We look for the biaxial strain in the (100) plane at which the volume per atom of NbAl3Mo4 (P4/mmm) reaches 15.51 Å³, within 0.02 Å³, using r2SCAN in VASP 6.6.1. Only the settings -1.5, -1, -0.5 and 0 % are available for runs.

A first run at 0 % returns 15.74 Å³. So far the result is too high. Given that stretching a crystal usually gives it more volume, -0.5 % is the natural next step, and it gives 15.62 Å³. Linearly, the last two runs point to about -0.96 %. Running at -1 %, the nearest available, yields 15.51 Å³. That is close enough to the target of 15.51 Å³, and the search stops here.

The following table gives each run in turn, from first to last.

```json
[
  {"strain (%)": 0, "volume per atom (Å³)": 15.74},
  {"strain (%)": -0.5, "volume per atom (Å³)": 15.62},
  {"strain (%)": -1, "volume per atom (Å³)": 15.51}
]
```